Selecting from crystals of space group Cm by band gap

Among 9 crystals of space group Cm, one with a band gap of 1.045 eV, within 0.060 eV, is sought. Candidates are calculated one at a time with r2SCAN in GPAW. Earlier calculations supply the formation energy of the candidates, which the table below collects.

| candidate | formation energy (eV/atom) |
|---|---|
| ScB3N4 | -1.05 |
| TaNbN | -1.05 |
| Si3Ge2C7 | 0.58 |
| Si5Ge5Sn2 | 0.09 |
| Al2Ga3Sb4As | -0.30 |
| Ta2Nb4Se15 | -0.62 |
| MgZnCd3Te5 | -0.66 |
| Si8Ge3C5 | 0.22 |
| ZrSi2Ge4SnO16 | -2.22 |

The choice is guided by earlier results for crystals of space group Cm, in which the band gap is mostly smaller where the formation energy is higher.

The search starts with Si8Ge3C5, which gives 0.000 eV. The result is too low, which points to a lower formation energy. The next candidate is therefore Ta2Nb4Se15, with a formation energy of -0.62 eV/atom, and it gives 0.227 eV. Since the result is too low, ScB3N4 is taken next, with its lower formation energy of -1.05 eV/atom. It gives 1.066 eV. The crystal sought is thus found, its value meeting the target of 1.045 eV within the tolerance.